At which biaxial strain in the (0001) plane the volume per atom of MgZn4O5 (R3m) reaches 12.319 Å³, within 0.010 Å³, is determined below by a series of SevenNet-0 calculations in SevenNet. The available runs are restricted to the settings -0.5, 0, +0.5 and +1 %.

At +1 %, the first run yields 12.539 Å³.

It is known that stretching a crystal usually gives it more volume. With the present value too high, the appropriate next setting is 0 %, and it gives 12.389 Å³.

From the last two runs, a linear estimate puts the target at approximately -0.47 %. The next run is therefore at -0.5 %, the nearest setting available, and gives 12.314 Å³.

This meets the target within the tolerance, and the search is concluded.